# Finding the share of Sb replaced by P that gives GaSb (zinc blende) a chosen transverse speed of sound

The aim of this experiment is to find the share of Sb replaced by P at which GaSb (zinc blende) has a transverse speed of sound of 2.2 km/s, with a tolerance of 0.1 km/s. The runs use PBE+D3 in CP2K. The possible settings for a run are limited to 0, 25, 75 and 100 %, so the answer has to be found among these values.

Run 1 is made at 100 %. It gives 3.5 km/s. The value obtained at the extreme setting used first is too high. This leaves only the settings on one side to be examined, beginning with 75 %, for which the calculation gives 3.1 km/s. From the last two results a linear estimate of 19 % follows. The nearest available setting to this is 25 %, which gives 2.6 km/s. The direction was right and the step too short, so 0 % is tried next and yields 2.3 km/s. This is within tolerance: 0 % gives 2.3 km/s, close enough to 2.2 km/s. That concludes the search after four runs.